Search over 12 films with (11-20) faces for a surface energy of 0.58 J/m², within 0.06 J/m². One PET-OMAD-S calculation per candidate, run in UPET. The table lists the mean nearest-neighbour distance of each candidate, taken from earlier calculations.

| candidate | crystal structure | film | mean nearest-neighbour distance (Å) |
|---|---|---|---|
| Si3C(11-20) | P3m1 | 6.8 Å | 1.976 |
| ScTaC2(11-20) | R-3m | 9.5 Å | 2.122 |
| GaIn4Sb5(11-20) | R3m | 9.1 Å | 2.766 |
| SnPbSeS(11-20) | R3m | 10.7 Å | 2.696 |
| CdSnTe2(11-20) | R-3m | 8.9 Å | 2.853 |
| MgTe(11-20) | wurtzite | 11.4 Å | 2.745 |
| SrCaTeS(11-20) | R3m | 4.4 Å | 2.758 |
| ZnCdTe2(11-20) | P3m1 | 4.4 Å | 2.615 |
| AlGaO3(11-20) | R3c | 7.3 Å | 1.848 |
| S(11-20) | Pm-3m | 12.5 Å | 2.453 |
| Al4CuIr(11-20) | R-3m | 8.3 Å | 2.456 |
| Li2CdGe2Sn(11-20) | R3m | 8.9 Å | 2.672 |

Earlier results for films with (11-20) faces show that those with a larger mean nearest-neighbour distance mostly have a lower surface energy. This guides the choice of the next candidate.

1. Starting with AlGaO3(11-20): 1.72 J/m².
2. To bring the value down, ScTaC2(11-20) is chosen for its larger mean nearest-neighbour distance (2.122 Å). Result: 3.30 J/m².
3. ScTaC2(11-20) does not follow the trend in mean nearest-neighbour distance and moves away from the target. Proceeding with the remaining candidates. To bring the value down, GaIn4Sb5(11-20) is chosen for its larger mean nearest-neighbour distance (2.766 Å). Result: 0.42 J/m².
4. A straight line through the last two results puts the target at a mean nearest-neighbour distance of about 2.730 Å. Nearest remaining: MgTe(11-20) (2.745 Å), which gives 0.32 J/m².
5. The rule of thumb fails for MgTe(11-20): its result moved away from the target. So mean nearest-neighbour distance is not the only factor. The search goes on. To bring the value up, Li2CdGe2Sn(11-20) is chosen for its smaller mean nearest-neighbour distance (2.672 Å). Result: 0.55 J/m².

This crystal matches the target within the tolerance, which ends the search after five runs.